Calculations with r2SCAN in VASP 6.6.1 are used to find the share of Ag replaced by Na that brings the mean nearest-neighbour distance of Ag2GeS3 (Cmc2_1) to 2.3349 Å, within 0.0040 Å. Calculations can be done at 0, 25, 50, 75 and 100 % and at no other setting.

A first calculation at 25 % yields 2.3198 Å.

With the value too low and the direction unknown after one run, the next run is at 0 %. It yields 2.3088 Å.

By a linear estimate from the last two runs, the target lies at about 59 %. The next run is at 50 %, the nearest available setting, and gives 2.3371 Å.

With this value the target of 2.3349 Å is met, and no further run is needed.